Which of 12 crystals of space group Cm that contain germanium has a minimum direct gap of 0.93 eV, within 0.07 eV? To answer this, the minimum direct gap is calculated candidate by candidate at the PBE level using VASP 6.6.1.

The table below gives the volume per atom of each candidate, taken from previous calculations.

```
candidate    volume per atom (Å³)
Li4SiGeTe6                 30.834
Ge2Sb2Te3S2                30.373
Si4GeC5                    10.822
ZnGeSn2O4                  17.099
Ge2Bi2Te3S2                32.197
GePb4Te2Se3                31.237
Si4Ge                      21.003
Si7Ge4Sn3                  24.297
InGe2SbTe5                 32.731
Si5Ge6Sn                   23.077
Li4SiGeS6                  20.356
Ag4GeCS6                   24.177
```

In the case of crystals of space group Cm that contain germanium, earlier work shows that a larger volume per atom is largely associated with a smaller minimum direct gap, and the search is steered accordingly.

Si7Ge4Sn3 is calculated first and gives 0.36 eV. As this falls short of the target, a crystal with a smaller volume per atom is chosen next: Li4SiGeS6, with 20.356 Å³, which gives 2.48 eV. A linear estimate from the last two results suggests that the target corresponds to a volume per atom near 23.237 Å³. The nearest remaining candidate is Si5Ge6Sn, with 23.077 Å³, which yields 0.29 eV. From a linear estimate through the last two points, the target should lie at a volume per atom of approximately 22.282 Å³. We therefore calculate Si4Ge (21.003 Å³), the nearest remaining candidate, obtaining 0.94 eV. As this matches the target within the tolerance, the crystal sought has been found and the search terminates.